**Finding the strain along [010] under uniaxial stress at which Hf4Te3S5 (Pm) reaches a target volume per atom**

The question for Hf4Te3S5 (Pm) is this: at which strain along [010] under uniaxial stress does its volume per atom come to 24.85 Å³, within 0.03 Å³? Calculations with PBE+D3(BJ) in VASP will tell us. In answering this, we are restricted to the settings at which a run can be made, namely -1.5, 0, +1.5 and +3 %.

At +3 %, the first calculation gives a value of 25.09 Å³.

So far the result is too high. Physics tells us that stretching a crystal usually gives it more volume, and following that hint we move to +1.5 %, where the value comes out at 24.87 Å³.

That falls within the tolerance, so no further runs are needed, and the search is complete after two runs.